Biaxial strain in the (001) plane as a handle on the density of states near the Fermi level of TiSi (Cmmm)

The goal is a density of states near the Fermi level of 0.62 states/eV per atom, within 0.01 states/eV per atom, for TiSi (Cmmm). The setting to adjust is the biaxial strain in the (001) plane, and each run uses PBE in VASP 6.6.1. For this exercise, the available settings are limited to 0, +1.5, +3 and +4.5 %.

The search begins at 0 %, which gives 0.60 states/eV per atom.

Since the starting setting was an extreme one and its result came out too low, the search can only move in one direction. Trying +1.5 % gives 0.62 states/eV per atom.

With this, the result is within the tolerance and we stop after two runs.